Using SevenNet-0 in SevenNet, we vary the pressure for YNi4B (P6/mmm) until its mean nearest-neighbour distance comes to 2.254 Å, within 0.002 Å. Runs are possible only at the following settings: 0, 2.5, 5, 7.5 and 10 GPa.

We start at 7.5 GPa and obtain 2.225 Å. The current result is too low. We know that pressure usually brings the atoms closer together, so we move to 2.5 GPa, and the value there is 2.243 Å. From the last two runs, a linear estimate places the target at about -0.6 GPa. At 0 GPa, the nearest available setting, we obtain 2.253 Å. This result is close enough to 2.254 Å, so we stop here.